# How I picked one of the crystals of space group Pm that contain nitrogen for its band gap

The question is which of 11 crystals of space group Pm that contain nitrogen has a band gap of 1.56 eV, within 0.06 eV. I calculated the band gap one candidate at a time with PBE in GPAW. For the structures I used PBEsol relaxations done in advance, with a different method from the one used here.

The table below gives the known mean atomic mass of each candidate.

```
candidate,mean atomic mass (u)
Ta2Nb2V2C5N,60.3
ZnAl2GeN4,31.0
YMgGaSnN4,44.7
TaNbVC2N,60.5
SiGe3Sn2N8,42.5
Hf2GeN4,69.4
GeSn2N4,52.3
ZrZnAl2N4,33.3
Si3Ge2PbN8,39.2
In4AsPN2,74.1
Ga2PN,46.1
```

For crystals of space group Pm that contain nitrogen, earlier results show that those with a higher mean atomic mass mostly have a smaller band gap, so I used that to guide the choice. I began with YMgGaSnN4. Its band gap comes out at 0.86 eV. To bring the value up, ZnAl2GeN4 is chosen for its lower mean atomic mass (31.0 u). Result: 1.57 eV. So this is the crystal I was looking for.